The question was which strain along [001] under uniaxial stress gave ZrO2 (P4_2/nmc) a band gap of 3.935 eV, within 0.008 eV. It was answered with calculations using PBEsol in SIESTA 5.4.2. Only the settings -1, 0, +1 and +2 % were available for the runs.

The first run, at 0 %, gave 3.904 eV. Being too low, the first result alone did not indicate which way to move. A second run at +1 % gave 3.936 eV. The tolerance was met at this point, and the search ended.